Calculations with PBEsol in VASP were used to determine the pressure at which InAuO (Cmme) attains a volume per atom of 17.5 Å³, within 0.1 Å³. Within this study, runs can be made at 0, 3, 6 and 9 GPa and at no other setting.

We started at 0 GPa, which gives 19.7 Å³. At this stage the result was too high. It is known that pressure lowers the volume per atom, so 3 GPa was chosen next, giving 18.4 Å³. The linear estimate from the last two runs is about 5.1 GPa. Choosing the nearest setting, 6 GPa, gives 17.5 Å³. The result agrees with the target of 17.5 Å³ within the tolerance, so the search stopped here.

In the following table, the runs are collected in the order in which they were carried out.

| pressure (GPa) | volume per atom (Å³) |
|---|---|
| 0 | 19.7 |
| 3 | 18.4 |
| 6 | 17.5 |